We are looking for a band gap of 2.628 eV, within 0.050 eV, among 9 crystals of space group P222_1 that contain sulfur. The band gap is calculated for one crystal at a time, with PBEsol in GPAW. From earlier calculations we already know the formation energy of every candidate:

```
candidate	formation energy (eV/atom)
ScInAu2S4	-0.644
ScInCu2S4	-0.849
In2AgAuS4	-0.372
Li2ScInS4	-1.273
ScInAg2S4	-0.775
GaInAu2S4	-0.336
AlGaAg2S4	-0.640
InTlAu2S4	-0.164
AlInAu2S4	-0.447
```

For crystals of space group P222_1 that contain sulfur, earlier results show the formation energy and the band gap mostly moving in opposite directions, so a higher formation energy suggests a smaller band gap. That guides our choice.

Starting with GaInAu2S4, we get 0.000 eV.

Being below the target, the result points to a lower formation energy. For Li2ScInS4 (formation energy −1.273 eV/atom), the calculation gave 2.626 eV.

So this crystal is the one we were looking for.